The question was which of these 10 crystals with the cubic perovskite structure has a lattice parameter a of 3.99 Å, give or take 0.02 Å. I ran the candidates one by one with r2SCAN+rVV10 in VASP.

The mean atomic mass is already known for every candidate. Here it is:

| candidate | mean atomic mass (u) |
|---|---|
| BaWO3 | 73.8 |
| RbNbO3 | 45.3 |
| PbZrO3 | 69.3 |
| ScAlO3 | 24.0 |
| SrSnO3 | 50.9 |
| AlBiO3 | 56.8 |
| CaGeO3 | 32.1 |
| CsCaCl3 | 55.9 |
| TiSnO3 | 42.9 |
| SrMnO3 | 38.1 |

Among crystals with the cubic perovskite structure, a higher mean atomic mass mostly goes with a larger lattice parameter a. That guides the choice here.

The first run was for CsCaCl3. It gave a lattice parameter a of 5.37 Å.

The result was above the target. So I went to a lower mean atomic mass and chose CaGeO3 (32.1 u). That gave 3.73 Å.

From the last two results, a linear estimate suggests a mean atomic mass of about 35.9 u. So I ran SrMnO3, whose mean atomic mass of 38.1 u is closest. That gave 3.79 Å.

That is too low, so I picked a crystal with a higher mean atomic mass: RbNbO3, at 45.3 u. It gave 4.03 Å.

The last two results, on a straight line, call for a mean atomic mass near 44.1 u. Among the remaining crystals, TiSnO3 is closest with 42.9 u. Its result was 3.91 Å.

I stopped the search after five runs. We were aiming at 3.99 Å, and the crystal did not turn up. From the results and the search rule, its mean atomic mass should be between 42.9 u and 45.3 u. There is no untried candidate in that range. The nearest result was for RbNbO3, at 4.03 Å.